### Choice of the biaxial strain in the (100) plane for a wanted mean nearest-neighbour distance in AlIn2N3 (Cmc2_1)

The biaxial strain in the (100) plane is sought at which the mean nearest-neighbour distance of AlIn2N3 (Cmc2_1) reaches 1.979 Å, within 0.001 Å. This is answered by calculations with PW91 in VASP 6.6.1. Available settings: -2.4, -1.6, -0.8 and 0 %. No other settings can be run.

The first run is made at 0 %. It gives 1.997 Å. The present value is too high. The side to search is set by a known relation: stretching a crystal usually moves its atoms apart. Accordingly −1.6 % is used. It yields 1.986 Å. The target is placed at about −2.62 % by a straight line through the last two runs. The run at −2.4 %, the nearest setting, gives 1.980 Å. The target of 1.979 Å is therefore reached within the tolerance. The search stops here.